### Crystals of the CdI2 type screened for a target lattice parameter c

We search 14 crystals of the CdI2 type for one whose lattice parameter c equals 5.982 Å within 0.070 Å. Each candidate requires a calculation with r2SCAN+rVV10, carried out in the unnamed code.

The following table gives the known mean atomic mass of every candidate.

<table>
<tr><th>candidate</th><th>mean atomic mass (u)</th></tr>
<tr><td>SnCl2</td><td>63.2</td></tr>
<tr><td>MgCl2</td><td>31.7</td></tr>
<tr><td>HfSe2</td><td>112.1</td></tr>
<tr><td>NiO2</td><td>30.2</td></tr>
<tr><td>HfS2</td><td>80.9</td></tr>
<tr><td>MoSe2</td><td>84.6</td></tr>
<tr><td>TaS2</td><td>81.7</td></tr>
<tr><td>HfO2</td><td>70.2</td></tr>
<tr><td>SiO2</td><td>20.0</td></tr>
<tr><td>CrTe2</td><td>102.4</td></tr>
<tr><td>ZrSe2</td><td>83.1</td></tr>
<tr><td>Se2C</td><td>56.7</td></tr>
<tr><td>CoBr2</td><td>72.9</td></tr>
<tr><td>Ag2O</td><td>77.2</td></tr>
</table>

Earlier results for crystals of the CdI2 type show that those with a higher mean atomic mass mostly have a larger lattice parameter c. This guides the choice of the next candidate.

The first candidate is HfSe2, and its lattice parameter c comes out as 6.208 Å. The result exceeds the target. The next candidate therefore has a lower mean atomic mass: CrTe2 (102.4 u), which gives 6.144 Å. According to a straight line through the last two points, the target lies at a mean atomic mass of about 77.8 u. The remaining candidate closest to this is Ag2O (77.2 u), giving 4.902 Å. Too low. We move to a higher mean atomic mass and take MoSe2, whose mean atomic mass is 84.6 u. The result is 6.552 Å. From the last two results, a linear estimate places the target near a mean atomic mass of 82.0 u. TaS2, with 81.7 u, is the nearest candidate left and gives 5.965 Å. This crystal is therefore the one that was sought, and the search ends here.